Using rVV10 in the unnamed plane-wave code, we looked for the biaxial strain in the (001) plane at which the in-plane stress of V2O5 (P2_1/m) comes to 2.9 GPa, allowing a deviation of 0.5 GPa. The available runs are restricted to -2.4, -1.2, +1.2 and +2.4 %, and intermediate settings were not computed.

We started at -1.2 %, which gives -2.9 GPa.

The value so far is too low, and since more stretching needs more tensile stress, the next run moved to +2.4 %, which gave 4.8 GPa.

A straight line through the last two runs reaches the target at about +1.5 %. The nearest available setting is +1.2 %, which gives 2.6 GPa.

The result falls within the tolerance, so no further runs are needed. In total the search took three runs.